For 14 crystals of space group I4/mmm, WC calculations in SIESTA determine the mean nearest-neighbour distance one crystal at a time until one matches 3.31 Å within 0.06 Å. The table below lists the mean atomic mass of each candidate, which is already known.

```
candidate    mean atomic mass (u)
V2O5                         26.0
TaAl3                        65.5
MoSi2                        50.7
Sr2SiO4                      38.2
BaC2                         53.8
Li2CN2                       10.8
BaRh2As2                     98.6
Li2As2C                      35.1
Sn                          118.7
Na                           23.0
Sc2InN3                      41.1
AgPd3                       106.8
Cd2SiO4                      45.3
Ba2ScGaO4F2                  49.1
```

Among crystals of space group I4/mmm, a higher mean atomic mass mostly goes with a larger mean nearest-neighbour distance, according to earlier results. The search uses this to pick candidates.

We start with BaRh2As2, whose mean nearest-neighbour distance comes out as 2.65 Å. To raise the value, the next candidate is Sn, with a higher mean atomic mass of 118.7 u. It gives 3.30 Å. That matches the target of 3.31 Å within the tolerance, and the search ends after two runs.